Search among crystals that contain antimony for a set minimum direct gap

The aim is to find, among 10 crystals that contain antimony, one with a minimum direct gap of 0.46 eV to within 0.05 eV. Each candidate is calculated in turn with PBE in GPAW. All crystals entered the calculations in structures previously relaxed with rev-vdW-DF2.

The known mean atomic mass of all candidates is listed in the following table.

| candidate | structure | mean atomic mass (u) |
|---|---|---|
| YGe2SbTe5 | P3m1 | 110.4 |
| CuSn2SbBr8 | P4mm | 88.5 |
| CuSn2SbF8 | P4mm | 47.9 |
| Sn2SbS2Br3 | Cmc2_1 | 82.9 |
| CuSn2SbCl8 | P4mm | 58.9 |
| LiSbO2 | P4mm | 40.2 |
| ScGe2SbSe5 | P3m1 | 78.5 |
| Ge2SbAsTe5 | P3m1 | 108.9 |
| ScGeSb3Te7 | P3m1 | 114.7 |
| ScGe2SbS5 | P3m1 | 52.5 |

Among crystals that contain antimony, a higher mean atomic mass has mostly gone with a smaller minimum direct gap in earlier results, and the search uses this as a guide.

1. The first candidate is ScGe2SbS5, and its minimum direct gap comes out as 0.83 eV.
2. Too high. The next choice is ScGe2SbSe5, whose mean atomic mass of 78.5 u is higher, and its result is 0.66 eV.
3. From the last two results, a linear estimate points to a mean atomic mass of roughly 109.1 u. Among those left, Ge2SbAsTe5 is closest with 108.9 u. It returns 0.26 eV.
4. A linear estimate from the last two results gives a mean atomic mass of about 93.7 u. The closest remaining candidate is CuSn2SbBr8, at 88.5 u, which yields 0.47 eV.

The result is close enough to 0.46 eV, and this crystal completes the search.